Which of these 9 crystals of two elements reaches a density of 3.288 g/cm³, to within 0.400 g/cm³? To find out, we run PET-MAD-S 1.6 calculations in UPET, one crystal after another. Each candidate's mean atomic mass is available from the outset and is listed below.

```json
[
  {"candidate": "GePb2 (fluorite)", "mean atomic mass (u)": 162.3},
  {"candidate": "In2O3 (Ia-3)", "mean atomic mass (u)": 55.5},
  {"candidate": "GeO2 (Fd-3m)", "mean atomic mass (u)": 34.9},
  {"candidate": "Nb3Au (Cmmm)", "mean atomic mass (u)": 118.9},
  {"candidate": "CO2 (P6_222)", "mean atomic mass (u)": 14.7},
  {"candidate": "Ru2Pb3 (P-4c2)", "mean atomic mass (u)": 164.7},
  {"candidate": "PtRu7 (Fmm2)", "mean atomic mass (u)": 112.8},
  {"candidate": "BeO (P4_2/mnm)", "mean atomic mass (u)": 12.5},
  {"candidate": "NbW7 (P2/m)", "mean atomic mass (u)": 172.5}
]
```

In earlier results for crystals of two elements, the density was mostly higher where the mean atomic mass was higher. We use that to pick the next candidate.

Our first calculation is for Ru2Pb3, with a result of 12.899 g/cm³.

That is too high, so we move to a crystal with a lower mean atomic mass: In2O3, at 55.5 u. It gives 7.042 g/cm³.

We need to come down, so we try BeO, whose mean atomic mass of 12.5 u is lower. The calculation gives 2.928 g/cm³.

Since the value is within the tolerance, this is the crystal the search was meant to find.